# Finding the biaxial strain in the (001) plane that gives TaNbO5 (P2/m) its target minimum direct gap

The question for TaNbO5 (P2/m) is at which biaxial strain in the (001) plane its minimum direct gap reaches 2.45 eV, within 0.01 eV. We answer it with PBEsol calculations in SIESTA. The crystal structures had been relaxed beforehand with PBE. We can run the calculations at 0, +0.75, +1.5 and +2.25 % and at no other settings.

Starting point: +2.25 %, which gives 2.42 eV. The starting run used an end-of-range setting, and the result undershot. Only one side is left to try, so +0.75 % comes next, with a result of 2.48 eV. From the last two runs, a linear estimate lands at about +1.50 %. The closest setting we can use is +1.5 %. Result: 2.45 eV. That result is within the tolerance, which wraps up the search after three runs.